Screening crystals of four elements for a prescribed minimum direct gap

Which of 11 crystals of four elements has a minimum direct gap of 0.337 eV, within 0.070 eV? Candidates are calculated one at a time with PBE+D3 in CP2K 2026.2.

Earlier calculations provide the formation energy for every candidate. The following table collects these values.

| candidate | structure | formation energy (eV/atom) |
|---|---|---|
| AlGaIn2O6 | P-6m2 | −2.02 |
| BiSbSe2Br2 | P2_1/m | −0.60 |
| Mg4SiSnO8 | F-43m | −2.46 |
| Sb4Te3Se2S | Cm | −0.21 |
| CuAgHgI4 | P222 | −0.45 |
| NaTlSb2S4 | C2/m | −0.61 |
| Ag2PbAsI | P3m1 | −0.16 |
| AlIn2AsP2 | P3m1 | −0.34 |
| Cu3BiP2Cl2 | Fmm2 | −0.15 |
| Ba2Ga2HgO6 | R-3m | −1.75 |
| Al2InP2N | I-4m2 | −0.50 |

The choice of candidates is guided by earlier results for crystals of four elements. In these, the minimum direct gap is mostly smaller when the formation energy is higher.

For Mg4SiSnO8, the first candidate, the minimum direct gap is 3.134 eV. This result is too high, so the next candidate should have a higher formation energy. It is Ag2PbAsI, with a formation energy of −0.16 eV/atom, and gives 0.659 eV. Since the value is too high, Cu3BiP2Cl2 is taken next for its higher formation energy of −0.15 eV/atom. The result is 0.345 eV. This crystal is the one that was sought. Its value matches the target of 0.337 eV within the tolerance.